Search for a chosen electron affinity among single layers

The search looks among 10 single layers for one with an electron affinity of 2.86 eV, within 0.09 eV. Each candidate is calculated in turn with r2SCAN in GPAW. All structures were first relaxed with r2SCAN+D3(BJ). The values were then calculated on these structures.

The table lists the candidates with their band gap. The values come from earlier calculations.

```
candidate  band gap (eV)
CdCl2               4.66
SiH                 2.45
AlSe                2.31
MoS2                1.75
SnS2                1.97
CdH2O2              2.90
SnSe2               1.13
InSe                2.03
GaSe                2.59
HfSe2               0.99
```

In single layers, the band gap and the electron affinity mostly move in opposite directions, as earlier results show. Those with a larger band gap thus tend to have a smaller electron affinity. This guided the search. The first calculation, for InSe, gives 4.21 eV. This lies above the target. A larger band gap is needed. CdH2O2 has 2.90 eV and gives 1.77 eV. By a linear estimate, the target lies at a band gap of about 2.51 eV. The nearest candidate left is SiH (2.45 eV). It gives 2.82 eV. This crystal is therefore the one sought.